The question here is at which biaxial strain in the (11-20) plane the mean nearest-neighbour distance of AlIn3O6 (R3) reaches 2.0013 Å, to within 0.0010 Å. We answer it with PBE calculations in VASP. We can run calculations at -2.4, -1.6, -0.8 and 0 % and at no other settings.

At 0 %, the first value obtained is 2.0167 Å. So far the result is too high, and we know that stretching a crystal usually moves its atoms apart. That points to -0.8 % as the next setting. It gives 2.0085 Å.

The linear estimate based on the last two results is about -1.50 %, so the next run is at -1.6 %, the nearest available setting. It gives 2.0006 Å. The target is reached at -1.6 %, with a value of 2.0006 Å. The search took three runs.